Biaxial strain in the (110) plane as a control on the maximum zone-centre phonon frequency without LO shift of AgGaS2 (I-42d)

We search for the biaxial strain in the (110) plane that brings the maximum zone-centre phonon frequency without LO shift of AgGaS2 (I-42d) to 370.4 cm⁻¹ within 2.0 cm⁻¹, using HSE06 in the unnamed plane-wave code. Runs are available at -3, -1.5, 0, +1.5 and +3 % and at no other setting.

At 0 %, the first calculation yields 361.2 cm⁻¹. The value lies below the target. With only one run, the direction is unclear, so a second run at −3 % follows and gives 380.4 cm⁻¹.

The last two runs define a straight line that hits the target at about −1.4 %. We calculate at the nearest available setting, −1.5 %, which gives 370.9 cm⁻¹. With this the search reaches 370.4 cm⁻¹ within the tolerance and stops.